At which share of Cu replaced by Ag does the density of Cu3TeS3Cl (R3m) come to 4.682 g/cm³, within 0.005 g/cm³? We answer this with calculations using PBE in VASP 6.6.1. Runs are possible only at 0, 33.3, 66.7 and 100 %, and the search therefore stays within this set.

We begin with a run at 0 %. It gives 4.527 g/cm³. With the first setting at the edge of the range and its value too low, the search has only one direction to go. It proceeds to 33.3 %, which gives 4.643 g/cm³. Since the last step helps but does not reach the target, we move on to 66.7 % and find 4.679 g/cm³. This is close enough to the target of 4.682 g/cm³, and the protocol ends after three runs.